Among 9 crystals that contain gallium, I looked for one with a bulk modulus of 81 GPa to within 6 GPa. The calculations were done with PBEsol in Quantum ESPRESSO 7.5, one candidate at a time. Here is the formation energy of each candidate, as known from earlier calculations:

| candidate | formation energy (eV/atom) |
|---|---|
| AlGaO3 (Imma) | −2.403 |
| YGaO3 (R3c) | −2.777 |
| ZnGa4CdO8 (F-43m) | −1.779 |
| AlGaInP3 (Imm2) | −0.381 |
| GaBPN (P3m1) | −0.489 |
| Ga3SbAsP (Imm2) | −0.234 |
| Ga2CdSe4 (I-4) | −0.586 |
| AlGaBi2 (I-42d) | 0.084 |
| MgZnAl2Ga2O8 (Imm2) | −2.455 |

The choice was guided by earlier results for crystals that contain gallium, where those with a higher formation energy mostly had a lower bulk modulus. The first calculation, for GaBPN, gave 168 GPa. Too high, so the search moved to a higher formation energy. The next candidate, AlGaBi2 with 0.084 eV/atom, gave 42 GPa. Drawing a straight line through the last two results, the target should lie near a formation energy of −0.093 eV/atom. The closest remaining candidate is Ga3SbAsP (−0.234 eV/atom), which gave 67 GPa. The linear estimate from the last two results is a formation energy of about −0.412 eV/atom. The remaining candidate nearest to that is AlGaInP3, at −0.381 eV/atom, and it gave 79 GPa. That matches the target of 81 GPa within the tolerance, so this is the crystal I was looking for. It took four runs to find it.